The question is which of 11 crystals that contain silicon has a band gap of 2.6 eV, within 0.2 eV. The band gap is calculated for one candidate at a time with PBE in CP2K 2026.2. For the structures themselves, a relaxation with r2SCAN was done first, and these calculations start from it.

Here is the mean atomic mass of every candidate, which is already available.

```
candidate	structure	mean atomic mass (u)
Ta5Si3	I4/mcm	123.63
Al2SiO5	Cmcm	20.26
ZrTiSiGe	Pmm2	59.95
ZrSiO4	I4_1/amd	30.55
HfSiC2	P6_3mc	57.65
Si2GeSn	P3m1	61.88
Al2Si2O7	C2/c	20.19
ScNbRu2Si2	Pmn2_1	66.03
Hf2SiGeO8	Imm2	48.81
ZrTi3Si3Ge	Pm	48.96
HfSiC2	R3m	57.65
```

For crystals that contain silicon, earlier results show that those with a higher mean atomic mass mostly have a smaller band gap. That helps decide which candidate to try next.

The first candidate, Si2GeSn, gives 0.0 eV.

This is too low. Going to a lower mean atomic mass leads to ZrSiO4, at 30.55 u, which gives 4.6 eV.

The linear estimate from the last two results is a mean atomic mass of roughly 44.17 u. Hf2SiGeO8, with 48.81 u, is the closest of those left, and its result is 2.5 eV.

So this is the one, and the search ends after three runs.